Which of 10 crystals that contain silicon has a maximum zone-centre phonon frequency without LO shift of 266.95 cm⁻¹, within 20.00 cm⁻¹? The maximum zone-centre phonon frequency without LO shift is calculated for one candidate at a time with PET-OMat-S in UPET.

The known mean atomic masses of the candidates are as follows.

| candidate | structure | mean atomic mass (u) |
|---|---|---|
| Y3Si2I | P-3m1 | 75.0 |
| NiPdSi2 | P2_1 | 55.3 |
| Si2Ge3SnN8 | Pm | 36.1 |
| SiC3 | P6_3mc | 16.0 |
| CdFe2Co4Si | R-3m | 61.0 |
| PdIrSi2 | P4/mmm | 88.7 |
| Pt7IrSi6Ge2 | Pm | 117.0 |
| MgSi2GeAs4 | I-4 | 56.6 |
| CoPd3Si4 | Pm | 61.3 |
| Ti3NiPd4Si8 | Pm | 53.3 |

For crystals that contain silicon, earlier calculations indicate that the maximum zone-centre phonon frequency without LO shift is mostly lower where the mean atomic mass is higher. The selection of candidates follows this trend.

The search begins with Ti3NiPd4Si8, which gives 455.27 cm⁻¹. With the result above the target, Y3Si2I follows, having a mean atomic mass of 75.0 u, which is higher. Its result is 280.63 cm⁻¹. That result is within the tolerance, and this crystal is therefore the one sought.